Li2HfF6 (P-31m): adjusting pressure to reach a chosen minimum optical phonon frequency

We look for the pressure that gives Li2HfF6 (P-31m) a minimum optical phonon frequency of 151.6 cm⁻¹, to within 0.9 cm⁻¹, using r2SCAN in the unnamed plane-wave code. The only settings we can calculate are 0, 3, 6 and 9 GPa.

The run at 0 GPa gives 157.3 cm⁻¹.

At the extreme setting tried first, the value is too high, so only one direction is open. The next run takes 6 GPa and returns 146.1 cm⁻¹.

Drawing a straight line through the last two points puts the target near 3.1 GPa. At 3 GPa, the nearest option, we obtain 151.6 cm⁻¹.

The result falls within the tolerance, and the search ends.

All runs so far appear here in order:

<table>
<tr><th>pressure (GPa)</th><th>min. optical phonon at Γ (cm⁻¹)</th></tr>
<tr><td>0</td><td>157.3</td></tr>
<tr><td>6</td><td>146.1</td></tr>
<tr><td>3</td><td>151.6</td></tr>
</table>